The question is which of 15 crystals of space group P4_2/mnm has a density of 4.983 g/cm³, within 0.200 g/cm³. The density was calculated for one candidate at a time, with PBE in Quantum ESPRESSO.

The mean atomic mass is already known for all candidates:

| candidate | mean atomic mass (u) |
|---|---|
| V2Al | 43 |
| Al2MoO6 | 27 |
| Li3AuO3 | 38 |
| WO2 | 72 |
| Li3CuO3 | 19 |
| GeO2 | 35 |
| HfO2 | 70 |
| SiO2 | 20 |
| ZnBi2O6 | 64 |
| Al2TeO6 | 31 |
| ZnO | 41 |
| Li3AgO3 | 25 |
| Li2TiF6 | 20 |
| CaBi2O6 | 62 |
| Ga2MoO6 | 37 |

The choice of the next candidate is guided by earlier results for crystals of space group P4_2/mnm, in which a higher mean atomic mass mostly coincided with a higher density.

1. The first candidate is HfO2, with a calculated density of 9.153 g/cm³.
2. That is too high, so the next candidate should have a lower mean atomic mass: GeO2, at 35 u. It gave 5.942 g/cm³.
3. A linear estimate from the last two points places the target near a mean atomic mass of 25 u. The closest remaining candidate is Li3AgO3, at 25 u, which yielded 3.857 g/cm³.
4. A linear estimate from the last two results points to a mean atomic mass near 30 u. The closest remaining candidate is Al2TeO6, at 31 u, which gives 5.131 g/cm³.

This is the crystal in question, and the search ends after four runs.